Target: a mean nearest-neighbour distance of 2.5506 Å within 0.0100 Å. Candidates: 9 crystals of space group I4_1/a. Calculations: LDA, Quantum ESPRESSO, one at a time. Candidates and their known mean atomic mass:

| candidate | mean atomic mass (u) |
|---|---|
| HfSiO4 | 45.10 |
| SrWO4 | 55.91 |
| SrAu2Se4 | 113.92 |
| HfGeO4 | 52.52 |
| CaWO4 | 47.99 |
| SrAu2O4 | 77.94 |
| BaWO4 | 64.19 |
| AgTcO4 | 44.81 |
| WPbO4 | 75.84 |

Earlier results for crystals of space group I4_1/a show that those with a higher mean atomic mass mostly have a larger mean nearest-neighbour distance. This guides the choice among the candidates. First candidate: AgTcO4, with a mean nearest-neighbour distance of 1.8387 Å. Too low. Next candidate, higher in mean atomic mass: SrAu2Se4 (113.92 u), with 2.5454 Å. The result matches the target 2.5506 Å, so this is the crystal looked for. The search stops after two runs.